Objective: a volume per atom of 15.539 Å³ ± 0.030 Å³ for Hf3Ni2Si3 (Cmcm), reached by adjusting the biaxial strain in the (001) plane. Method: PBE, run in Quantum ESPRESSO. The available settings are limited to -1, 0, +1 and +2 %, and no runs are possible in between.

At 0 %, the first calculation yields 15.344 Å³.

Status: the value is too low. It is known that stretching a crystal usually gives it more volume. Setting +1 % lies on the side this indicates, and its result is 15.549 Å³.

This agrees with the target within tolerance, which ends the search.

An interpolation between the runs places exactly 15.539 Å³ at about +0.95 %.